For GaSb (zinc blende), I want to know at which share of Ga replaced by Al the Debye temperature equals 233.82 K to within 2.00 K. I run UPET with PET-OMAD-S at a series of settings to find out. For this question I am limited to the settings 0, 25, 50, 75 and 100 %, and I cannot place runs between them.

I started at 75 %, which gives 269.23 K. The value is above the target, and with a single point I cannot tell which way to move. I tried 100 % next and got 282.48 K. On a linear estimate through the last two runs, the target lies at about 8 %. I used 0 %, the nearest available, and obtained 234.37 K. This is within the tolerance, so I stopped the search after three runs.